### Which biaxial strain in the (100) plane brings the density of states near the Fermi level of NbMo (Cmmm) to a set value?

The task is to find the biaxial strain in the (100) plane at which NbMo (Cmmm) has a density of states near the Fermi level of 0.71 states/eV per atom, within 0.01 states/eV per atom. Calculations with r2SCAN in GPAW 26.7.0 provide the answer. For this task, you pick your runs from -1.5, 0, +1.5 and +3 % and from nothing else.

The search begins at -1.5 %, which gives 0.61 states/eV per atom. Since the first run sits at an end of the available range and falls short of the target, the search continues on the one side that is left. The next run uses 0 % and gives 0.62 states/eV per atom.

That step helps but falls short, so you go on to +3 %, which yields 0.71 states/eV per atom. That meets the target within the tolerance. The search ends here, after three runs.